This example asks at which biaxial strain in the (001) plane the in-plane stress of Fe3Co7 (Amm2) equals −6.13 GPa, to within 0.60 GPa. We answer it by calculations in VASP with PBEsol. Calculations are available only at the following settings: -2, -1, +1 and +2 %.

The search begins at −1 %, where the result is −3.33 GPa.

The value so far is too high. Since more stretching needs more tensile stress, the next setting should lie on the side this indicates, so we try −2 %. It gives −6.46 GPa.

This is within the tolerance of the target, so the search ends here.

An interpolation between the runs places a value of exactly −6.13 GPa at roughly −1.89 %.